Which biaxial strain in the (0001) plane gives LaSb5O12 (R-3m) a mean nearest-neighbour distance of 2.0341 Å, within 0.0010 Å, is determined here by calculations with PBEsol in VASP 6.6.1. Runs could be performed at -2.4, -1.2, 0, +1.2 and +2.4 % and at no other settings.

At 0 %, the first run yields 2.0273 Å.

The value so far was too low. Since stretching a crystal usually moves its atoms apart, the next run moved to +1.2 %, which gave 2.0314 Å.

A straight line through the last two runs reaches the target at about +2.0 %. The nearest available setting is +2.4 %, which gives 2.0345 Å.

Since this is within the tolerance of the target value, the search was complete after three runs.